# MoSi2 (I4/mmm): the biaxial strain in the (001) plane for a given in-plane stress

Wanted is the biaxial strain in the (001) plane at which the in-plane stress of MoSi2 (I4/mmm) comes to −6.196 GPa, give or take 1.000 GPa. The answer comes from calculations with PBEsol in the unnamed plane-wave code. The available settings are limited to -2.4, -1.2, +1.2 and +2.4 %.

A first calculation at −2.4 % yields −13.008 GPa.

So far the value is too low. It is known that more stretching needs more tensile stress. This points to −1.2 % as the next setting. The result is −6.234 GPa.

This matches the target of −6.196 GPa within the tolerance. The search stops here.